### A crystal with a chosen work function among films with (11-20) faces that contain carbon

Which of 10 films with (11-20) faces that contain carbon has a work function of 4.24 eV, within 0.04 eV? The work function is calculated for one candidate at a time with LDA in GPAW 26.7.0.

The table lists the mean nearest-neighbour distance of every candidate, taken from earlier calculations.

| candidate | crystal structure | film | mean nearest-neighbour distance (Å) |
|---|---|---|---|
| Si2GeC(11-20) | P3m1 | 5.1 Å | 2.04 |
| Si2Ge5C(11-20) | P3m1 | 5.6 Å | 2.21 |
| VBC(11-20) | P-6m2 | 5.5 Å | 1.78 |
| V2CO(11-20) | R-3m | 7.3 Å | 1.95 |
| HfTaC2(11-20) | R-3m | 7.9 Å | 2.14 |
| Ge3C(11-20) | R3m | 7.1 Å | 2.07 |
| Y3C2Br(11-20) | P-3m1 | 5.4 Å | 2.41 |
| TaNbC2(11-20) | R-3m | 7.8 Å | 2.12 |
| Si3Ge2C(11-20) | P3m1 | 7.2 Å | 2.12 |
| SiGe2C(11-20) | R3m | 7.1 Å | 2.05 |

Among films with (11-20) faces that contain carbon, a larger mean nearest-neighbour distance has mostly gone with a smaller work function in earlier results, and the search uses this.

First comes SiGe2C(11-20), whose work function is 4.65 eV.

The result is above the target. We turn to TaNbC2(11-20), whose mean nearest-neighbour distance is larger at 2.12 Å, and obtain 4.21 eV.

The search stops here, since this crystal meets the requirement. It took two runs.